At which biaxial strain in the (0001) plane does the Fermi velocity of Al2CuAg (P-6m2) reach 8.729 ×10⁵ m/s, within 0.010 ×10⁵ m/s? Calculations with PBEsol in FLEUR MaX-R8.1 answer this. Runs are available only at -1.5, -1, -0.5 and 0 %.

A first calculation at 0 % yields 8.492 ×10⁵ m/s.

With the first run at an extreme setting and its value too low, the search can only continue to one side. -1 % gives 8.722 ×10⁵ m/s.

The target, 8.729 ×10⁵ m/s, is met within tolerance, and the search ends.